For Ga2O3 (R-3c), the task is to tune the share of Ga replaced by Al until the lattice parameter c is 13.526 Å, within 0.020 Å. Each setting is calculated with SevenNet-l3i5+D3(BJ) in SevenNet 0.13.0. Only the settings 0, 25, 50, 75 and 100 % are available for runs.

A first run at 75 % yields 13.152 Å. The result falls short of the target, but one run alone cannot show which way to move. We therefore ran 25 %, which gives 13.395 Å. We are closer but not there yet, so we continued in the same direction to 0 %. It gives 13.531 Å. That meets the target of 13.526 Å within the tolerance, which ends the search after three runs.

The following table gives every run from this report, listed in the order in which it was done.

| share replaced (%) | c (Å) |
|---|---|
| 75 | 13.152 |
| 25 | 13.395 |
| 0 | 13.531 |